## Search among point defects in crystals that contain boron for a chosen defect formation energy

PBE calculations in VASP 6.6.1 are used to find, among 9 point defects in crystals that contain boron, one with a defect formation energy of 2.5 eV. A result within 0.2 eV counts as a match. Candidates are calculated one by one.

The table lists the outward shift of the neighbours of each candidate, taken from earlier calculations.

| candidate | crystal structure | defect | mean outward shift of neighbours (Å) |
|---|---|---|---|
| InBSbAs | P3m1 | As-on-Sb antisite, cell of 36 atoms | −0.13 |
| ZrNb3B8 | P6/mmm | B vacancy (site 1 of 2), cell of 23 atoms | 0.03 |
| MoB2 | R-3m | B vacancy (site 1 of 2), cell of 23 atoms | 0.10 |
| AlBPN | P3m1 | N vacancy, −1% biaxial strain in the (0001) plane, cell of 35 atoms | 0.00 |
| AlB4PN4 | R3m | N vacancy (site 1 of 4), cell of 39 atoms | 0.08 |
| Mn2Co21B6 | Fm-3m | Co vacancy (12-fold site), cell of 28 atoms | −0.01 |
| AlBN2 | P-4m2 | N vacancy, cell of 31 atoms | 0.02 |
| OsB2 | Pmmn | Os vacancy, cell of 23 atoms | −0.08 |
| GaB5PN5 | P3m1 | N-on-P antisite, cell of 48 atoms | −0.19 |

Earlier data on point defects in crystals that contain boron link the outward shift of the neighbours to the defect formation energy. A larger outward shift of the neighbours there mostly means a higher defect formation energy. This directs the search.

The first run is for the As-on-Sb antisite in InBSbAs. Its defect formation energy is 0.2 eV. The value falls short. Moving to a larger outward shift of the neighbours, the next candidate is the N vacancy in AlBPN (0.00 Å). It gives 4.5 eV. A linear estimate from the last two results gives an outward shift of the neighbours of about −0.06 Å. The closest remaining candidate is the Os vacancy in OsB2, at −0.08 Å. The result is 2.5 eV. The search ends with this crystal, after three runs. Its result is within the tolerance.